## Share of Ge replaced by Si needed for a given band gap in ZnGeN2 (P2_1/c)

At which share of Ge replaced by Si does ZnGeN2 (P2_1/c) reach a band gap of 1.851 eV, within 0.080 eV? Runs with PBE+D3(BJ) in VASP answer this. Before this step, each structure was relaxed with PBE. The available settings are 0, 25, 50, 75 and 100 %, and no others can be run.

Run 1: 75 %, result 2.606 eV. Result too high, direction unknown. At 50 %: 2.244 eV. The last two runs put the target at about 23 % on a straight line. The closest setting, 25 %, gives 1.834 eV. The target is met within tolerance after three runs. No further runs.